**Search among crystals of space group R-3m that contain carbon for a set density**

Which of 10 crystals of space group R-3m that contain carbon has a density of 13.5 g/cm³, within 0.3 g/cm³? We calculate the density one candidate at a time with MACE-MPA-0 in MACE 0.3.16. The mean atomic masses of the candidates, known in advance, are:

| candidate | mean atomic mass (u) |
|---|---|
| Ti3C2 | 34 |
| BaCaC2O6 | 30 |
| Zr3NbC4 | 52 |
| BaMgC2O6 | 28 |
| Ti3V2CN4 | 31 |
| Zr5C2O3 | 53 |
| SiCO4 | 17 |
| HfTaC2 | 96 |
| Zr2Hf2CN3 | 74 |
| TaCrC2 | 64 |

The choice is guided by earlier results for crystals of space group R-3m that contain carbon: where the mean atomic mass is higher, the density is mostly higher as well.

Starting with Zr2Hf2CN3, we obtain 10.1 g/cm³.

The result falls short of the target. We move to a higher mean atomic mass and take HfTaC2 (96 u), which yields 13.6 g/cm³.

That meets the target of 13.5 g/cm³ within the tolerance. The search ends here, after two runs.